**A search over crystals of space group P2 for a given density**

Among 10 crystals of space group P2, one is sought with a density of 5.874 g/cm³, within 0.100 g/cm³. Since each density must be calculated with r2SCAN in the unnamed code, the candidates are taken one by one.

The following table gives the known mean atomic mass of every candidate.

| candidate | mean atomic mass (u) |
|---|---|
| MgZrTa2O8 | 50 |
| MgHfTa2O8 | 58 |
| Ta3Mo3C5N | 75 |
| Sc2TaNbO8 | 41 |
| Hf2TiSnO8 | 54 |
| MgTiTa2O8 | 47 |
| Hf3SnO8 | 65 |
| ZrTi3O8 | 30 |
| MgTa2SiO8 | 45 |
| YScTa2O8 | 52 |

In earlier results for crystals of space group P2, the mean atomic mass and the density mostly rise together: a higher mean atomic mass goes with a higher density. This is used to select the next candidate. The calculation for MgTiTa2O8, the first candidate, yields 7.093 g/cm³. Too high. We move to a lower mean atomic mass and take Sc2TaNbO8, whose mean atomic mass is 41 u. The result is 5.846 g/cm³. With this value the target of 5.874 g/cm³ is met within the tolerance, and this crystal is taken as the one sought.